Which of 9 crystals of space group P2/m has a maximum zone-centre phonon frequency without LO shift of 234.9 cm⁻¹, within 4.0 cm⁻¹? To answer this, the maximum zone-centre phonon frequency without LO shift was calculated one candidate at a time using PET-MAD-S 1.6+D3(BJ) in UPET 0.3.1.

The bulk modulus of each candidate is already known from earlier calculations and is listed in the table below.

| candidate | bulk modulus (GPa) |
|---|---|
| YSc2AlN4 | 190 |
| ScAg2SbS4 | 72 |
| SbAsTeSe2 | 37 |
| ScAg2AsS4 | 78 |
| CaMgZn4As4 | 66 |
| ScAg2BiS4 | 73 |
| Hf3TiS8 | 39 |
| ZrPtSn2Se8 | 34 |
| HfPtS4 | 40 |

Since earlier results for crystals of space group P2/m show that a higher bulk modulus generally comes with a higher maximum zone-centre phonon frequency without LO shift, this was used as a guide in the search. I started with ScAg2SbS4, and its maximum zone-centre phonon frequency without LO shift comes out as 283.2 cm⁻¹. As this is too high, a crystal with a lower bulk modulus was needed, so CaMgZn4As4 (bulk modulus of 66 GPa) came next and gave 234.1 cm⁻¹. This value is sufficiently close to the target, so this crystal is the one the search was aiming for.